Among 10 crystals of space group Cm, we look for a maximum zone-centre phonon frequency without LO shift of 471 cm⁻¹, allowing 10 cm⁻¹. Candidates are calculated one after another with PBE in GPAW 26.7.0.

The mean atomic mass is already known for each candidate and is listed below.

| candidate | mean atomic mass (u) |
|---|---|
| Ge3C | 57 |
| Ga5SbAs4 | 77 |
| SiGe | 50 |
| TaNbP2 | 84 |
| Ga2In3As5 | 86 |
| GeSnSe2 | 87 |
| ZnCdHg2S4 | 88 |
| GeSnTe2 | 112 |
| GeSnS2 | 64 |
| LiSbSe2 | 72 |

Earlier results for crystals of space group Cm show that those with a higher mean atomic mass mostly have a lower maximum zone-centre phonon frequency without LO shift, which guides our choice among them.

Starting with GeSnS2, we obtain a maximum zone-centre phonon frequency without LO shift of 237 cm⁻¹. The value is too low, and SiGe, having a lower mean atomic mass of 50 u, is therefore examined. It gives 466 cm⁻¹. With this result the crystal meets the target of 471 cm⁻¹, and we stop after two runs.